The question is which of 11 crystals of space group P3m1 has a minimum direct gap of 2.7 eV, to within 0.1 eV. The minimum direct gap is calculated for one candidate at a time with GPAW at the GLLB-SC level. Before these calculations, the structures were relaxed using r2SCAN. The table below gives the mean atomic mass of each candidate, which is known in advance.

| candidate | mean atomic mass (u) |
|---|---|
| AlIn2As3 | 80.2 |
| Cd3HgSe2S2 | 95.0 |
| GeSn2Te2Se | 107.4 |
| TiSi3O8 | 21.7 |
| Ga2InP3 | 57.9 |
| AlIn2Sb3 | 103.7 |
| MgGeSnS3 | 52.0 |
| MgZn3Te4 | 91.4 |
| MgZn2Se3 | 65.3 |
| AlInP2 | 50.9 |
| AlIn2P3 | 58.3 |

The choice is guided by earlier results for crystals of space group P3m1, in which the minimum direct gap is mostly smaller where the mean atomic mass is higher. The first candidate is TiSi3O8, whose minimum direct gap comes out at 6.9 eV. The next candidate, AlIn2As3, has a higher mean atomic mass, namely 80.2 u, since the last result was too high. Its value is 0.8 eV. A straight line through the last two results puts the target at a mean atomic mass of about 62.0 u. Of the remaining candidates, MgZn2Se3 comes nearest (65.3 u), and it gives 2.7 eV. The result agrees with the target of 2.7 eV to within the tolerance, so this crystal is the one required.